Objective: an electron affinity of 3.39 eV ± 0.02 eV for SnO (Pnma), reached by adjusting the number of layers. Method: rVV10, run in VASP. The available settings are limited to 1, 2, 3 and 4 layers, and no runs are possible in between.

The initial calculation is made at 1 layer and returns 3.05 eV. With 3 layers, the next run gives 3.34 eV. This follows from the first run, which used the outermost setting and returned a value that was too low, so only one side of the range was left to search. The last step went the right way but not far enough. The next run, at 4 layers, gives 3.39 eV. The search ends here, since the result is close enough to the target. Total: three runs.